## Fe2Ni (CdI2 type): setting the density by changing the biaxial strain in the (10-10) plane

The target is a density of 8.21 g/cm³ for Fe2Ni (CdI2 type), with a tolerance of 0.01 g/cm³. The biaxial strain in the (10-10) plane is varied, and each setting is calculated with PET-OMat-S in UPET 0.3.1. Only the values -0.75, 0, +0.75 and +1.5 % can be sampled in the calculations.

The search begins at 0 %, which gives 8.28 g/cm³.

The value is too high at this point. We moved to +1.5 %, since stretching a crystal usually lowers its density. The new value is 8.15 g/cm³.

A straight line through the last two runs reaches the target at about +0.81 %. The nearest available setting is +0.75 %, which gives 8.21 g/cm³.

This is within the tolerance of the target. The search ends here.